Which of 14 crystals that contain tin has a Debye temperature of 80.3 K, within 20.0 K? The Debye temperature is calculated with MACE-MPA-0 in MACE 0.3.16, one candidate at a time. The table gives the mean atomic mass, already known, for every candidate.

| candidate | structure | mean atomic mass (u) |
|---|---|---|
| Si3Ge2SnC2 | P3m1 | 46.5 |
| In2CuSn3 | P6_3/mmc | 108.2 |
| ZrSi4Ge2SnO16 | Cm | 30.1 |
| Ni12Sn3Sb | Pmm2 | 73.9 |
| Ge5Sn3C2 | Imm2 | 74.3 |
| SiSnSe4 | Fmm2 | 77.1 |
| Mn3Cu3Sn2 | Amm2 | 74.1 |
| Rb2SnBr6 | Fm-3m | 85.5 |
| In2Ag3Sn | P4/mmm | 112.0 |
| Zr2GeSnO8 | I-42m | 41.8 |
| Ba3Sn2O7 | I4/mmm | 63.5 |
| ZnSnSe2 | R-3m | 85.5 |
| SnO2 | I4_1/amd | 50.2 |
| ZnCuSn2O6 | R3 | 46.2 |

For crystals that contain tin, earlier results show that the Debye temperature is mostly lower when the mean atomic mass is higher, so the next candidate is chosen with that in mind.

The first calculation, for ZnCuSn2O6, gives 400.1 K. Since the value is too high, Rb2SnBr6 follows, with its higher mean atomic mass of 85.5 u. The result is 113.9 K. That lies above the target. Choosing a higher mean atomic mass leads to In2CuSn3, at 108.2 u, which gives 143.6 K. With In2CuSn3, the result moves away from the target despite its mean atomic mass. The rule of thumb is only a guide, and the search continues. Since the value is too high, In2Ag3Sn follows, with its higher mean atomic mass of 112.0 u. The result is 91.4 K. It is therefore the crystal that was sought, and no further candidates need checking.